### Which of the crystals that contain germanium has the wanted band gap

We now ask which of 10 crystals that contain germanium has a band gap of 0.779 eV, within 0.100 eV. The band gap is calculated with HSEsol in the unnamed plane-wave code, one candidate at a time. The crystal structures were not relaxed with the same method. That step had already been done with r2SCAN. The following table shows the mean atomic mass for all candidates, taken as known.

```
candidate,structure,mean atomic mass (u)
WGe2,I4/mmm,109.7
HfGe3O8,I4/mmm,43.7
GeSb2Te4,I-4m2,118.1
Ge2C3,R-3m,36.3
Si7GeSn2,Cm,50.7
VWSi2Ge2,Amm2,72.7
Cr2GeO4F2,Pnma,31.0
GaRu3Ge2,P6_3/mmc,86.4
CdGeAs2,I-42d,83.7
GeS2,I-42d,45.6
```

For crystals that contain germanium, earlier results suggest a simple trend: the mean atomic mass and the band gap tend to move in opposite directions, so a higher mean atomic mass mostly means a smaller band gap. We let this trend guide the search. The first candidate is CdGeAs2, and its band gap comes out as 0.366 eV. This is too low, so we turn to a crystal with a lower mean atomic mass: Si7GeSn2, whose mean atomic mass is 50.7 u. It gives 0.766 eV. With this, the target of 0.779 eV is met, and the search among the crystals ends.